The goal is a minimum direct gap of 0.314 eV for GaInAsP (Pm), within 0.007 eV, by adjusting the biaxial strain in the (100) plane. The runs below were done with PBEsol in Quantum ESPRESSO. Only the following settings can be run: -1.2, 0, +1.2 and +2.4 %.

A first run at 0 % comes out at 0.340 eV. That is too high, and from one run alone it is not clear which way to go, so a second run is made at +2.4 %. It gives 0.210 eV.

Going between 0 % and +2.4 %, where the target must lie, the run at +1.2 % gives 0.316 eV. That falls within the tolerance around the target, which ends the search.